To find, among 12 mercury-doped crystals that contain phosphorus, the one with a substitution energy of 1.04 eV, within 0.08 eV, I calculated the candidates one by one using PET-MAD-S 1.6 in UPET 0.3.1.

For each candidate, the distance to the site's neighbours is known from earlier calculations. Here they are:

```
candidate    crystal structure                                                               defect  mean distance to neighbours (Å)
Al4AsP3                   Amm2  Hg-doped, −1.2% biaxial strain in the (001) plane, cell of 32 atoms                           2.5141
AlGaSbP             I2_12_12_1                                           Hg-doped, cell of 32 atoms                           2.6483
Al3GaAsP3                 Pmm2                                           Hg-doped, cell of 32 atoms                           2.5091
Ba3Zn2Au2P4              P-3m1                                           Hg-doped, cell of 44 atoms                           2.6765
AlGa3SbAsP2               Aem2                                           Hg-doped, cell of 32 atoms                           2.5474
GaP                   wurtzite                                           Hg-doped, cell of 36 atoms                           2.4820
In5As3P2                  Imm2                                           Hg-doped, cell of 30 atoms                           2.5980
AlGaAsP                   Pmm2                                           Hg-doped, cell of 32 atoms                           2.5417
AlGa5As2P4                P3m1                                           Hg-doped, cell of 36 atoms                           2.5233
In6SbP5                     Pm                                           Hg-doped, cell of 24 atoms                           2.5537
Al5GaPN5                  P3m1                                           Hg-doped, cell of 36 atoms                           2.2660
AlGa3PN3                  P3m1                                           Hg-doped, cell of 32 atoms                           2.2667
```

Among mercury-doped crystals that contain phosphorus, a larger distance to the site's neighbours has mostly gone with a lower substitution energy in earlier results, which helped decide which candidate to try.

The first candidate was Hg-doped Ba3Zn2Au2P4, with a substitution energy of 0.87 eV. Being too low, the result pointed to a crystal with a smaller distance to the site's neighbours. That was Hg-doped AlGaSbP, at 2.6483 Å, with a result of 1.00 eV. That makes this crystal the one being looked for, and the search stops here.